A survey of films with (110) faces for a target electron affinity

There are 11 films with (110) faces to choose from, and the aim is an electron affinity of 1.681 eV, within 0.100 eV. Each candidate's electron affinity is computed separately at the PBE level in CP2K. All structures had been relaxed beforehand at the r2SCAN level.

Earlier calculations give the band gap of each candidate, as listed in the table below.

```
candidate      crystal structure    film  band gap (eV)
ZrHfO4(110)               I4_1/a   7.1 Å          3.655
Li2VO2F(110)                C2/m   7.9 Å          0.501
SiO2(110)                 C222_1  13.2 Å          1.699
MgSe(110)            zinc blende   4.2 Å          3.120
LiF(110)               rock salt   7.2 Å          6.107
InAgSe2(110)               I-42d   6.4 Å          1.450
RbBr(110)              rock salt   9.9 Å          3.712
GaCuS2(110)                I-42d  11.3 Å          1.344
YAuSn(110)          half-Heusler   4.7 Å          0.401
LaSO(110)                   Cmce   8.0 Å          1.890
Ba2YTaO6(110)              Fm-3m  11.9 Å          2.362
```

In earlier results for films with (110) faces, the band gaps and electron affinities have mostly moved in opposite directions, a larger band gap usually meaning a smaller electron affinity. The selection follows this pattern.

1. The calculation for YAuSn(110), the first candidate, yields 3.480 eV.
2. This is too high, so a crystal with a larger band gap is taken next: MgSe(110), whose band gap is 3.120 eV. It gives 3.481 eV.
3. With MgSe(110), the value has moved in the wrong direction, so factors other than the band gap must play a part. The search goes on. As the result exceeds the target, the next candidate should have a larger band gap. LiF(110), with 6.107 eV, yields 0.983 eV.
4. This is too low, so a crystal with a smaller band gap is taken next: RbBr(110), whose band gap is 3.712 eV. It gives 1.712 eV.

The target of 1.681 eV is matched to within the tolerance, and the search among the crystals stops here.